Among 9 films that contain arsenic, a crystal is sought whose ionisation energy is 5.2 eV, within 0.1 eV. Each candidate is calculated in turn with PBE, using SIESTA 5.4.2. Before these calculations, the structures were relaxed with r2SCAN, which is not the method used here.

Values of band gap from prior calculations are available for all candidates:

| candidate | crystal structure | film | band gap (eV) |
|---|---|---|---|
| Al2AsP(110) | Pmn2_1 | 3.4 Å | 2.67 |
| AlGa2Sb2As(11-20) | P3m1 | 4.2 Å | 1.50 |
| IrAs2(010) | P2_1/c | 6.1 Å | 0.50 |
| GaInBiAs(11-20) | R3m | 11.0 Å | 0.41 |
| In3AsP2(100) | Imm2 | 4.2 Å | 1.83 |
| AlIn2SbAs2(010) | Imm2 | 4.3 Å | 1.11 |
| AlAs(110) | zinc blende | 10.0 Å | 0.87 |
| Al4GaSb4As(010) | Cm | 8.7 Å | 0.88 |
| AlGaIn4As6(010) | Cm | 12.6 Å | 0.83 |

For films that contain arsenic, previous results indicate that the ionisation energy is mostly higher where the band gap is larger. Candidates are chosen accordingly.

The calculation for IrAs2(010), the first candidate, gives an ionisation energy of 5.0 eV. The result falls short of the target, so the search turns to a larger band gap. With Al4GaSb4As(010), whose band gap is 0.88 eV, the value is 4.7 eV. With Al4GaSb4As(010), the value moved the wrong way, despite the guide. The band gap does not account for everything, and further candidates are calculated. Since the result is too low, In3AsP2(100) is chosen next for its larger band gap of 1.83 eV. The result is 5.2 eV. This crystal fulfils the requirement. No further candidates are examined.